# Reaching a target film height in VPtSn2S8 (single layer) through the biaxial strain in its plane

To find the biaxial strain in its plane at which VPtSn2S8 (single layer) has a film height of 2.97 Å (within 0.01 Å), I ran LDA calculations in VASP 6.6.1. The set of possible settings is fixed: -1.6, -0.8, 0, +0.8 and +1.6 %.

A first calculation at 0 % returns 2.94 Å. The value is below the target. With a single point the direction is unknown, so I tried +0.8 % next, which gives 2.92 Å. The last change went in the wrong direction, so the next run is at -1.6 % on the other side. That gives 3.00 Å. A straight line through the last two runs reaches the target at about -0.70 %. The nearest available setting is -0.8 %, which gives 2.97 Å. This is close enough to 2.97 Å, and the search ends after four runs.